Target: a minimum direct gap of 4.618 eV, with a tolerance of 0.100 eV. Candidates: 9 crystals that contain gallium. Each is calculated in turn with HSE06@PBE in GPAW. Before these calculations, the structures were relaxed with PBEsol.

The mean atomic masses of all candidates are available beforehand and listed here:

| candidate | mean atomic mass (u) |
|---|---|
| Al2Ga2SnO8 (C2/m) | 33.85 |
| Al2GaP3 (Imm2) | 36.10 |
| Al4Ga4SbP7 (Pm) | 45.34 |
| GaAgTeSe (Cc) | 96.04 |
| GaAlP2 (Pmc2_1) | 39.66 |
| Ga5InP6 (P3m1) | 54.11 |
| GaPO4 (I-4) | 27.45 |
| AlGa4InP6 (R3) | 50.54 |
| Al4GaSb5 (Cm) | 78.65 |

The choice is guided by earlier results for crystals that contain gallium, where a higher mean atomic mass mostly went along with a smaller minimum direct gap. The first candidate is GaAlP2, with a minimum direct gap of 2.345 eV. That's too low, so next is a crystal with a lower mean atomic mass: GaPO4, at 27.45 u. It gives 6.993 eV. The linear estimate from the last two results points to a mean atomic mass near 33.69 u. The nearest remaining crystal is Al2Ga2SnO8 (33.85 u), which gives 4.648 eV. That matches the target within the tolerance. This crystal is the one we were looking for.